The biaxial strain in the (001) plane is sought at which Ti2CrN3 (Immm) has an in-plane stress of −9.445 GPa, within 0.900 GPa, using calculations with PBEsol in GPAW. Calculations are available only at -1.6, -0.8, +0.8 and +1.6 %.

At +0.8 %, the first run yields 4.473 GPa. The result is too high, and because more stretching needs more tensile stress, the search moves to −1.6 %, where the value is −10.045 GPa.

This falls within the tolerance, which concludes the search. An interpolation between the runs places exactly −9.445 GPa at about −1.501 %.